We searched 12 crystals that contain hafnium for a crystal whose Debye temperature equals 205 K to within 20 K, calculating one candidate at a time with PBEsol in the unnamed plane-wave code.

The table below lists the mean atomic mass, known in advance for each candidate.

\begin{tabular}{lrr}
\hline
candidate & structure & mean atomic mass (u) \\
\hline
HfTa2Nb2C5 & Imm2 & 78.6 \\
HfCu & CsCl type & 121.0 \\
HfTa3CN3 & Pm-3m & 96.9 \\
HfTaSi & Ima2 & 129.2 \\
HfNb2Mo3N6 & P-62m & 61.3 \\
HfNb2C3 & P-3m1 & 66.7 \\
Hf6Ta & I4/mmm & 178.8 \\
Y2Hf2O7 & C2/m & 58.8 \\
HfIrSi & P-62m & 132.9 \\
ZrHfGe2O8 & I-4 & 45.2 \\
HfTiC & Cmmm & 79.5 \\
BaSrHfTiO6 & Pmmm & 54.7 \\
\hline
\end{tabular}

For crystals that contain hafnium, previous results indicated that a higher mean atomic mass was mostly accompanied by a lower Debye temperature. This trend was used to choose the next candidate.

The initial candidate, ZrHfGe2O8, gave a Debye temperature of 549 K. The next candidate, HfTaSi, was chosen for its higher mean atomic mass of 129.2 u, because the previous value was too high. It gave 401 K. The result was too high, so a crystal with a higher mean atomic mass was chosen next: Hf6Ta, with a mean atomic mass of 178.8 u. It gave 201 K. This matched the target of 205 K within the tolerance, so this crystal was the one being looked for.